Screening films that contain germanium by ionisation energy

Goal: among 13 films that contain germanium, find one with an ionisation energy of 7.2 eV, within 0.1 eV. Ionisation energy is calculated one candidate at a time with r2SCAN in the unnamed plane-wave code. Band gap of the candidates, from earlier calculations:

| candidate | crystal structure | film | band gap (eV) |
|---|---|---|---|
| Sc2GeTe3Se(010) | Imm2 | 14.5 Å | 0.5 |
| In2Ge2O7(110) | C2/m | 5.2 Å | 2.4 |
| Al2SiGeO7(010) | Cm | 11.8 Å | 3.7 |
| SnGeSiC(11-20) | R3m | 3.8 Å | 1.1 |
| Ge2SnO6(001) | C2/c | 10.6 Å | 1.8 |
| MgSc2GeO6(010) | P2_1/c | 10.6 Å | 3.6 |
| Si2GeSn(11-20) | R3m | 10.2 Å, H-capped | 1.2 |
| Cu2GeS3(100) | Imm2 | 7.5 Å | 0.3 |
| GeO2(10-11) | P3_121 | 3.4 Å | 1.4 |
| GeSnO4(001) | P2_1/c | 10.3 Å | 1.7 |
| Ga2GeTe(110) | I-42d | 12.6 Å | 0.8 |
| Cu2GeTeS2(100) | Imm2 | 7.8 Å | 0.5 |
| SiGe2Sn(100) | Pmn2_1 | 10.3 Å, H-capped | 1.2 |

Earlier results for films that contain germanium show that a larger band gap mostly comes with a higher ionisation energy. This guides the choice of candidate.

1. GeSnO4(001) is run first and gives 7.6 eV.
2. Result too high. Next candidate GeO2(10-11), band gap 1.4 eV, smaller than before. Result 7.2 eV.

That matches the target of 7.2 eV, so this crystal is the answer. Search closed after two runs.